### Finding the biaxial strain in the (001) plane at which Pt4Si3Ge (Pm) reaches a target strain normal to the plane

Finding the biaxial strain in the (001) plane at which the strain normal to the plane of Pt4Si3Ge (Pm) is -1.4 %, within 0.3 %, took several PBE calculations in VASP, which I describe below. I should add that I can only run the calculations at -3, -1.5, +1.5 and +3 % and at nothing in between.

To begin with I tried +3 %, which gave -2.8 %. The value so far was too low, and since a crystal that is stretched in a plane usually gets thinner across it, the next setting had to lie on the side that corrects this. I chose -1.5 %, which gave 1.5 %. A straight line through the last two runs reaches the target at about +1.5 %, and the nearest setting available is +1.5 %, which gave -1.4 %. Since this lies within the tolerance, the search was complete after three runs.